At which pressure does the lattice parameter c of BaSnO3 (R-3) come to 15.45 Å, within 0.09 Å? This was determined from r2SCAN calculations in VASP. The available settings are limited to 0, 5, 10, 15 and 20 GPa.

A first calculation was made at 0 GPa, giving 17.30 Å. The value so far is too high. Since pressure usually shortens the lattice parameters, the next run uses 5 GPa, which gives 16.84 Å. From a straight line through the two most recent results, the target should be met near 20.1 GPa. The run was made at 20 GPa, the nearest possible setting, giving 15.50 Å. That lies within the tolerance, and no further runs were needed.